# The pressure at which Ga (Cmce) attains a chosen mean nearest-neighbour distance

We next determine the pressure that gives Ga (Cmce) a mean nearest-neighbour distance of 2.4400 Å, within 0.0050 Å, through a series of PBE calculations in GPAW 26.7.0. Runs are available at 0, 2, 4 and 8 GPa and at no other settings.

Our first calculation was done at 4 GPa. It yields 2.4828 Å. The value so far is too high. Since pressure usually brings the atoms closer together, the next run moved to 8 GPa, which gave 2.4392 Å. This meets the target of 2.4400 Å within the tolerance, which concludes the search. By interpolation between the runs, the setting for exactly 2.4400 Å is about 7.93 GPa.